Search over 11 crystals of the Cu3Au type for a Debye temperature of 294.74 K, to within 10.00 K. Calculations: PBE in VASP 6.6.1, one crystal at a time. Earlier calculations already give the mean nearest-neighbour distance of every candidate. Listed below.

```
candidate,mean nearest-neighbour distance (Å)
NbRh3,2.7508
InPt3,2.8628
NbCo3,2.5665
Mg3Sn,3.1735
AlPt3,2.7696
TiPt3,2.7905
GaPt3,2.7869
Au3Pd,2.8998
CoAu3,2.8657
MgAg3,2.9423
Ag3Pt,2.8902
```

For crystals of the Cu3Au type, a larger mean nearest-neighbour distance has mostly gone with a lower Debye temperature in earlier results. This guides the choice here.

1. First candidate: MgAg3, Debye temperature 235.81 K.
2. Result below target. Next candidate CoAu3, whose mean nearest-neighbour distance of 2.8657 Å is smaller. It gives 136.23 K.
3. This went the wrong way. CoAu3 does not follow the rule, so there is more to it than the mean nearest-neighbour distance. Search continues. Since the last result is too low, tried AlPt3 (a smaller mean nearest-neighbour distance, 2.7696 Å) and got 316.88 K.
4. From a linear estimate the target should lie at a mean nearest-neighbour distance of about 2.7814 Å. The nearest candidate still untried is GaPt3, at 2.7869 Å, which gives 284.94 K.

This is the crystal sought (target 294.74 K). Search stopped after four runs.